Calculations with PBEsol in VASP 6.6.1 were used to find at which biaxial strain in its plane the mean nearest-neighbour distance of BiSb3Te3Se3 (single layer) came to 2.8942 Å, within 0.0008 Å. The runs were restricted to the following settings: -1.2, 0, +1.2 and +2.4 %.

The search began at 0 %, where the calculation gave 2.9019 Å. The value so far was too high. Since stretching a crystal usually moves its atoms apart, the next run used -1.2 %, which gave 2.8944 Å. The target of 2.8942 Å was thereby met within the tolerance, and the search ended after two runs.